At which biaxial strain in the (0001) plane does the minimum direct gap of CaMgC2O6 (R-3) reach 5.415 eV, within 0.006 eV? This is answered with PBEsol calculations in VASP. The available settings are limited to -3.6, -2.4, -1.2 and 0 %.

First run, at -1.2 %: 5.404 eV.

Below target, direction not yet known. A second run at 0 % yields 5.433 eV. No setting meets the tolerance. The target 5.415 eV lies between the results of the neighbouring settings -1.2 % and 0 %, but neither is close enough. The closest is -1.2 %, at 5.404 eV. Linear interpolation between the two reaches the target at about -0.7 %.